Log: screening crystals with the half-Heusler structure that contain tin by minimum direct gap

Using r2SCAN in VASP 6.6.1, I compute the minimum direct gap of one candidate after another among 11 crystals with the half-Heusler structure that contain tin until one is at 1.338 eV to within 0.040 eV.

Listing the mean nearest-neighbour distance of each candidate, taken from calculations done before:

| candidate | mean nearest-neighbour distance (Å) |
|---|---|
| ThPtSn | 2.9436 |
| LiAlSn | 2.7722 |
| ZrPdSn | 2.7546 |
| ThNiSn | 2.8412 |
| TiPdSn | 2.6743 |
| HfPdSn | 2.7358 |
| ThPdSn | 2.9365 |
| BaSrSn | 3.5648 |
| ZrNiSn | 2.6479 |
| TiNiSn | 2.5583 |
| NbRhSn | 2.6712 |

Earlier results for crystals with the half-Heusler structure that contain tin show that those with a larger mean nearest-neighbour distance mostly have a smaller minimum direct gap. I use this to choose the next candidate.

The first candidate is BaSrSn, and its minimum direct gap comes out as 0.520 eV.

That falls short, so I went to a smaller mean nearest-neighbour distance with ThPtSn (2.9436 Å): 0.879 eV.

The result is below the target, so I picked ZrNiSn, with a smaller mean nearest-neighbour distance of 2.6479 Å. Result: 1.136 eV.

That is too low, so next is a crystal with a smaller mean nearest-neighbour distance: TiNiSn, at 2.5583 Å. It gives 1.344 eV.

Close enough to 1.338 eV. This is the one.